# Selecting from films that contain potassium by electron affinity

Among 12 films that contain potassium, we seek one with an electron affinity of 1.14 eV (within 0.10 eV). Candidates are calculated singly, with PBE in GPAW, until one meets this. The crystal structures had been relaxed beforehand with another method, PBEsol.

The table below lists the band gap of each candidate, taken from earlier calculations.

```
candidate         crystal structure    film  band gap (eV)
K2HfSb2S6(10-10)                P-3   5.9 Å          0.925
RbKCl2(11-20)                  R-3m   4.5 Å          4.247
KTlBr2(11-20)                 P-3m1   9.0 Å          3.172
KF(001)                   rock salt  21.2 Å          5.027
KNaSe(110)             half-Heusler  12.9 Å          1.855
K2SiF6(110)                   Fm-3m   8.6 Å          6.513
KMgAs(11-20)                 P6_3mc   6.7 Å          0.716
KNaF2(11-20)                   R-3m   8.7 Å          4.755
K2MgH2F2(001)                I4/mmm  19.9 Å          3.504
KCl(001)                  rock salt  12.5 Å          4.960
K3Sb(0001)                 P6_3/mmc  21.4 Å          0.494
KBiS2(110)                   P4/mmm  11.8 Å          0.149
```

Since earlier results for films that contain potassium show the electron affinity mostly to be smaller when the band gap is larger, the candidates are chosen with this in mind.

First, KF(001) is calculated, giving 0.71 eV. That is too low, so the next candidate is a crystal with a smaller band gap: RbKCl2(11-20), whose band gap is 4.247 eV. It gives 1.48 eV. The last two results, taken on a straight line, point to a band gap of about 4.591 eV. We therefore take KNaF2(11-20), whose band gap of 4.755 eV is nearest, and obtain 1.05 eV. The result fits the target, so this is the crystal in question. In all, three runs were made.